The question addressed was at what biaxial strain in the (0001) plane the band gap of Al2PN (P3m1) would be 0.293 eV, with a tolerance of 0.009 eV. It was answered by a series of HSE06+D3(BJ) calculations in VASP. These calculations were performed on structures relaxed in advance with PBE. Runs were possible only at the following settings: -0.75, 0, +0.75 and +1.5 %.

A first calculation was carried out at 0 % and gave 0.227 eV. This was lower than the target. A single result did not show in which direction to move, so the calculation was repeated at +0.75 %, which gave 0.287 eV. As this was within the tolerance, the search stopped at that point.